The task is to find, among 9 crystals that contain arsenic, a crystal with a shear modulus of 42.67 GPa within 0.70 GPa. We calculate one candidate after another with PET-OMAD-S+D3(BJ), using UPET. The table below lists the volume per atom for each candidate, taken from earlier calculations.

| candidate | volume per atom (Å³) |
|---|---|
| AlGa2As2N (I-4m2) | 17.9 |
| AlGaInSbAs2 (C2) | 25.6 |
| Mg4AsCl5 (P-62m) | 23.9 |
| Al2Ga3As2P3 (R3m) | 20.6 |
| Li2BiAsO6 (R3) | 10.6 |
| In5SbAs2P2 (I-4m2) | 27.4 |
| Al5As2P3 (Imm2) | 20.8 |
| B4AsN3 (P-43m) | 7.6 |
| NaLi2As (Heusler) | 15.0 |

Earlier results for crystals that contain arsenic show that those with a larger volume per atom mostly have a lower shear modulus. I use this to guide the choice. We begin the search with Mg4AsCl5. Its shear modulus comes out as 12.02 GPa. To raise the result, we look for a crystal with a smaller volume per atom. Al2Ga3As2P3, at 20.6 Å³, gives 40.63 GPa. Since the last value is too low, the next candidate is AlGa2As2N, with a smaller volume per atom of 17.9 Å³. We obtain 42.54 GPa. The search stops here, after three runs, because this crystal meets the target closely enough.